Search over pressure for Al3B5N8 (Pmm2). Target effective electron mass: 0.79 mₑ ± 0.01 mₑ. Method r2SCAN, program GPAW. Geometry came from a prior rev-vdW-DF2 relaxation. The grid of settings is fixed at 0, 1, 2 and 3 GPa, so every run has to use one of these.

The first calculation, at 0 GPa, returns 0.66 mₑ. Starting at an end of the range gave a value that was too low. That leaves settings on one side only. The next run uses 1 GPa and gives 0.70 mₑ.

Drawing a line through the last two results gives about 3.3 GPa. At 3 GPa the result is 0.79 mₑ. This is within tolerance of the target, so the search ends.